The question addressed here is which of 14 crystals of space group C2/c reaches a band gap of 2.1 eV, allowing a deviation of 0.1 eV. Candidates were calculated singly with LDA in GPAW. All calculations start from structures relaxed with PBEsol.

For every candidate, the mean atomic mass is known beforehand and given below.

```
candidate  mean atomic mass (u)
Ta2O5                        63
Li2TiO3                      18
SbO2                         51
ZrHf3N4                      85
Hf2CrN3                      75
BiSbO4                       66
Li2ZrO3                      26
AlInSe2                      75
RbNaTiO3                     34
PdSb2                       117
InAuS3                       82
Hg2P3Cl                      88
Pt4B3                       116
NaVO3                        24
```

Within crystals of space group C2/c, the mean atomic mass and the band gap have mostly moved in opposite directions in earlier results, those with a higher mean atomic mass having a smaller band gap. The next candidate is chosen accordingly.

The first candidate is PdSb2, whose band gap comes out as 0.0 eV.

The value lies below the target. AlInSe2, whose mean atomic mass is lower at 75 u, is therefore calculated next and gives 0.0 eV.

As the result falls short of the target, the search moves to a lower mean atomic mass. The next candidate, RbNaTiO3 (34 u), yields 3.5 eV.

Linear estimate from the last two results: a mean atomic mass of about 50 u. The closest remaining candidate is SbO2, at 51 u. It gives 2.1 eV.

This crystal meets the target within the tolerance and is the one sought.